# Adjustment of the band gap of BaZrCl2O2 (P4mm) by variation of pressure

The target is a band gap of 4.17 eV ± 0.02 eV for BaZrCl2O2 (P4mm). The pressure is varied, and each setting is evaluated with HSE06@PBE in GPAW. Prior to these calculations, the structures had been relaxed using PBEsol. No settings other than 0, 4, 8 and 16 GPa are accessible in the calculations.

At 0 GPa, the first calculation yielded 3.75 eV. The first run was made at the extreme end of the available settings, and its result was too low. Only settings on one side therefore remain, and 8 GPa was taken next. It gave 3.98 eV. A linear estimate from the last two results places the target near 14.6 GPa. The closest available setting is 16 GPa, which gave 4.17 eV. This lies within the tolerance, and the search was completed.